## Search among crystals that contain hafnium by elastic constant C13

Which of 12 crystals that contain hafnium has an elastic constant C13 of 186.5 GPa, within 4.0 GPa? The elastic constant C13 is calculated for one candidate at a time with PET-OMAD-S in UPET.

Earlier calculations give the following values of formation energy for the candidates.

| candidate | structure | formation energy (eV/atom) |
|---|---|---|
| Hf2Si | I4/mcm | -0.7973 |
| HfGaHg | P-6m2 | -0.2176 |
| HfV4Si3 | I4/mcm | -0.4911 |
| HfTi4CN4 | R3m | -1.7623 |
| Zr3Hf3Al6C10 | P3m1 | -0.6129 |
| HfTa3C4 | I4/mmm | -0.7970 |
| HfMoN | P3m1 | -0.8942 |
| Hf3Be | P6_3/mmc | 0.1099 |
| HfTi2N3 | P-3m1 | -1.9342 |
| HfMoN2 | P4/mmm | -1.1071 |
| ZrHf3Mo8 | R3m | -0.1506 |
| HfTiWN3 | P3m1 | -1.2806 |

For crystals that contain hafnium, earlier results point to a trend: a higher formation energy mostly comes with a lower elastic constant C13. The choice of candidates follows it.

A first calculation, for HfTa3C4, yields an elastic constant C13 of 116.3 GPa.

This is too low, so a crystal with a lower formation energy comes next: HfTi4CN4, whose formation energy is -1.7623 eV/atom. It gives 168.6 GPa.

For HfTi2N3, chosen for its lower formation energy of -1.9342 eV/atom after a result that was too low, the calculation gives 185.2 GPa.

Since the result falls within the tolerance of the target, this crystal is the answer and the search ends.